# Selecting a crystal from crystals that contain silicon by its mean nearest-neighbour distance

This section asks which of 11 crystals that contain silicon reaches a mean nearest-neighbour distance of 2.03 Å, to within 0.03 Å. Candidates are calculated one by one with PBEsol in GPAW. The candidates and their known mean atomic masses are listed below.

| candidate | mean atomic mass (u) |
|---|---|
| Cd3Ni4Si3 (Pm) | 65.6 |
| Cd4SiGeO8 (P3m1) | 48.5 |
| BaPtSi (P2_13) | 120.2 |
| ZrHfCo2Ni2Si4 (C2/m) | 61.7 |
| Si2Ge (P-3m1) | 42.9 |
| Zn3SiS (P3m1) | 51.3 |
| TiPdSiGe (Pmn2_1) | 63.8 |
| Si2GeC (P3m1) | 35.2 |
| ZrSiGePbO8 (P2) | 43.9 |
| Pt10Si2SnPb (Pmmm) | 166.6 |
| Zr2TiMoSi8 (P2) | 45.9 |

Among crystals that contain silicon, a higher mean atomic mass mostly goes with a larger mean nearest-neighbour distance, as earlier results show. The search uses this to choose the next candidate.

1. The first candidate, Cd3Ni4Si3, gives 2.40 Å.
2. Since the result is too high, Si2GeC is chosen next for its lower mean atomic mass of 35.2 u. It yields 2.05 Å.

This value is within the tolerance. The search thus ends after two runs with this crystal.